Which of the crystals of space group Cmcm that contain oxygen has the wanted net spin moment per atom?

PBEsol calculations in GPAW, done one candidate at a time, are used to find which of 8 crystals of space group Cmcm that contain oxygen has a net spin moment per atom within 0.020 μB of 0.410 μB.

The table below gives the density of states near the Fermi level for each candidate, taken from earlier calculations.

```
candidate,DOS within 0.2 eV of the Fermi level (states/eV per atom)
CaCoSeO,0.71
SrFeTeO,0.64
CoPbSeO,0.57
TiFeO3,0.40
BaCoSeO,0.58
SrMnTeO,0.33
SrCoSeO,0.64
SrCoTeO,0.57
```

Among crystals of space group Cmcm that contain oxygen, a higher density of states near the Fermi level has mostly gone with a smaller net spin moment per atom in earlier results. This guides which candidate to try next. Starting with SrMnTeO, we obtain 0.919 μB. This is too high, so we move to a crystal with a higher density of states near the Fermi level: SrFeTeO, with 0.64 states/eV per atom. It gives 0.727 μB. Because the last result is too high, the next choice is CaCoSeO, a crystal with a higher density of states near the Fermi level (0.71 states/eV per atom). It gives 0.415 μB. The result is within the tolerance, so this is the crystal we were looking for.